The question is at which biaxial strain in the (010) plane the volume per atom of Hf5SnN6 (C2/m) reaches 11.691 Å³, within 0.040 Å³, and PBEsol calculations in Quantum ESPRESSO are used to find it. Keep in mind that the available settings are limited to -2.4, -1.2, 0, +1.2 and +2.4 %.

Starting at 0 %, the calculation yields 12.058 Å³. The value so far is too high, and since stretching a crystal usually gives it more volume, the next setting to try is -1.2 %, which gives 11.879 Å³. A straight line through the last two runs reaches the target at about -2.5 %. The nearest available setting is -2.4 %, which gives 11.697 Å³. The result is within the tolerance, which ends the search after three runs.

To keep track of everything, I have put all the runs in one table, in the order they were done.

\begin{tabular}{lr}
\hline
strain (\%) & volume per atom (Å³) \\
\hline
0 & 12.058 \\
-1.2 & 11.879 \\
-2.4 & 11.697 \\
\hline
\end{tabular}